### Biaxial strain in the (001) plane as a handle on the density of MnCuAs (Pmm2)

We look for the biaxial strain in the (001) plane at which MnCuAs (Pmm2) has a density of 7.494 g/cm³, within 0.009 g/cm³, using SevenNet-l3i5 in SevenNet. Runs are possible only at the following settings: -0.5, 0, +0.5 and +1 %.

At -0.5 %, the first result is 7.515 g/cm³. Because stretching a crystal usually lowers its density, a value that is too high calls for +0.5 % next. This run gives 7.424 g/cm³. The runs at -0.5 % and +0.5 % bracket the target. A run at 0 %, between the two, gives 7.468 g/cm³. Neither -0.5 % nor 0 % gives a result within the tolerance, although the target of 7.494 g/cm³ lies between them and no setting lies between the two. Of these, -0.5 % is closest, with 7.515 g/cm³. Drawing a straight line between the two results, the target would be reached at about -0.28 %.

Here is the full list of runs, kept in the order in which they were made.

\begin{tabular}{lr}
\hline
strain (\%) & density (g/cm³) \\
\hline
-0.5 & 7.515 \\
0.5 & 7.424 \\
0 & 7.468 \\
\hline
\end{tabular}